The task in this exercise is to find the biaxial strain in the (001) plane that brings the phonon-limited electron mobility at 300 K normal to the strained plane of GeO2 (rutile) to 504 cm²/(V s), to within 4 cm²/(V s), using PBEsol as implemented in Quantum ESPRESSO 7.5. Mobilities combine HSE06 bands (VASP) with GGA electron–phonon couplings (Quantum ESPRESSO). Calculations are available only at the following settings: -1.5, -0.75, 0, +0.75 and +1.5 %.

A first calculation at -0.75 % returns 511 cm²/(V s). One run cannot show whether to increase or decrease the setting, and the value is too high. At 0 % we obtain 493 cm²/(V s). Between the neighbouring settings -0.75 % and 0 % lies the target, 504 cm²/(V s), but neither result is within the tolerance. The search therefore ends without a match. The closest is -0.75 %, giving 511 cm²/(V s). Interpolating in a straight line gives about -0.46 %.